The question is at which biaxial strain in the (111) plane the mean nearest-neighbour distance of CsPbCl3 (cubic perovskite) comes to 3.0294 Å, within 0.0010 Å. It is settled by PBEsol calculations run in VASP. Possible settings: -1.6, -0.8, 0, +0.8 and +1.6 % only.

First run at 0 % gives 3.0391 Å.

Current result too high, and stretching a crystal usually moves its atoms apart, so the search moves to -0.8 %. Result: 3.0293 Å.

This is within the tolerance, so the search ends.

By interpolation between the runs, the setting for exactly 3.0294 Å is about -0.792 %.